Which of 13 crystals that contain yttrium has an effective electron mass of 0.39 mₑ, to within 0.03 mₑ, is determined by calculating one candidate after another with PBE in ABINIT. Values of band gap from earlier calculations are given below for all candidates.

```json
[
  {"candidate": "Y2O3", "structure": "P-3m1", "band gap (eV)": 4.17},
  {"candidate": "YTaSi2O8", "structure": "I-4m2", "band gap (eV)": 3.39},
  {"candidate": "Y2Sc2AlInN6", "structure": "C2", "band gap (eV)": 1.09},
  {"candidate": "YAsO4", "structure": "I4_1/amd", "band gap (eV)": 3.84},
  {"candidate": "YF3", "structure": "Fm-3m", "band gap (eV)": 5.73},
  {"candidate": "YScAlN3", "structure": "P3m1", "band gap (eV)": 0.37},
  {"candidate": "Sr2YSbO6", "structure": "Fm-3m", "band gap (eV)": 3.58},
  {"candidate": "LuYO3", "structure": "R3c", "band gap (eV)": 4.34},
  {"candidate": "YAl4GaN6", "structure": "Cm", "band gap (eV)": 2.77},
  {"candidate": "Y3Sc4GaN8", "structure": "Pm", "band gap (eV)": 0.39},
  {"candidate": "YAl2In3N6", "structure": "Cm", "band gap (eV)": 0.89},
  {"candidate": "YSc2InN4", "structure": "P4mm", "band gap (eV)": 0.45},
  {"candidate": "YGaO3", "structure": "R-3c", "band gap (eV)": 3.79}
]
```

For crystals that contain yttrium, a larger band gap has been found in earlier results to go mostly with a larger effective electron mass, and the selection was guided accordingly.

1. For YGaO3, the first candidate, the effective electron mass is calculated to be 0.50 mₑ.
2. As the value exceeds the target, a candidate with a smaller band gap is chosen, namely Sr2YSbO6 (3.58 eV), which yields 0.37 mₑ.

This crystal is thus the one sought, and no further candidates were calculated. In total, two runs were made.